We want the biaxial strain in the (111) plane at which Si (diamond) has a maximum zone-centre phonon frequency without LO shift of 528.60 cm⁻¹. A deviation of up to 1.00 cm⁻¹ is acceptable. The calculations use r2SCAN in VASP 6.6.1. The calculations are limited to the settings -2, -1, 0, +1 and +2 %.

A first calculation at 0 % yields 518.52 cm⁻¹.

We are below the target. To find the direction, we make a second run at -2 %. It yields 537.60 cm⁻¹.

A linear estimate from the last two runs gives about -1.1 %. The nearest setting we can use is -1 %. There the value is 528.41 cm⁻¹.

This is within the tolerance. The search ends here.